At which biaxial strain in the (0001) plane does the volume per atom of C (P6_3/mmc) come to 5.883 Å³, within 0.010 Å³? This was determined from non-SCC DFTB calculations in DFTB+. Within this study, runs can be made at -0.8, 0, +0.8 and +1.6 % and at no other setting.

Our initial setting of 0 % gives 5.696 Å³.
At this stage the result was too low. It is known that stretching a crystal usually gives it more volume, so +0.8 % was chosen next, giving 5.786 Å³.
At +1.6 %, the setting closest to the linear estimate of +1.66 %, the result is 5.876 Å³.
This lies within the tolerance, and the search for 5.883 Å³ ended after three runs.

Below, each run discussed in this section is listed in the sequence in which it was made.

```
strain (%)	volume per atom (Å³)
0	5.696
0.8	5.786
1.6	5.876
```